**The Fermi velocity of TaSiSnC (Pmm2) and the pressure needed to reach a given value**

We now ask at which pressure the Fermi velocity of TaSiSnC (Pmm2) reaches 3.88 ×10⁵ m/s, to within 0.03 ×10⁵ m/s, and we answer this with calculations using r2SCAN in GPAW 26.7.0. In answering this, we are restricted to the settings at which a run can be made, namely 0, 2.5, 5, 7.5 and 10 GPa.

At 0 GPa, the first calculation gives a value of 3.76 ×10⁵ m/s. A value that is too low at an end of the range tells us which way to go, since settings exist on one side only. The next step is 2.5 GPa, and this run gives 3.90 ×10⁵ m/s. The result therefore lies close enough to the target of 3.88 ×10⁵ m/s, and we stop after two runs.